## Searching crystals of space group P-3m1 for a target elastic constant C11

Among 9 crystals of space group P-3m1, we look for an elastic constant C11 of 100 GPa, with a tolerance of 10 GPa. The elastic constant C11 is calculated with PET-OMat-S in UPET 0.3.1, one crystal after another.

Here are the mean nearest-neighbour distances of the candidates, from calculations done before.

```
candidate   mean nearest-neighbour distance (Å)
ZrWMo2N4                                   2.18
HgPb2Te3                                   3.19
In3Ag2                                     2.88
Hf8Al4CN3                                  2.43
LiCrTe2                                    2.81
ZnFe2HgSb4                                 2.63
LiAgSi2B2                                  2.25
NiPtSn2                                    2.65
MgNi2O3                                    2.11
```

Earlier work on crystals of space group P-3m1 shows that their elastic constants C11 mostly fall as their mean nearest-neighbour distances grow, so the mean nearest-neighbour distance of a candidate is a fair guide to its elastic constant C11.

For In3Ag2, the first candidate, the elastic constant C11 is 59 GPa.

That falls short. A crystal with a smaller mean nearest-neighbour distance is next, namely NiPtSn2 at 2.65 Å, giving 153 GPa.

A linear estimate from the last two results places the target near a mean nearest-neighbour distance of 2.78 Å. The closest remaining candidate is LiCrTe2, with 2.81 Å. It gives 86 GPa.

To sum up the search: to reach 100 GPa, the wanted crystal would need a mean nearest-neighbour distance somewhere between 2.65 Å and 2.81 Å. This follows from the rule we used and from the results we already have. Among the candidates not yet tried, none has a mean nearest-neighbour distance in that range, so we end the search here. The best we reached was 86 GPa, for LiCrTe2.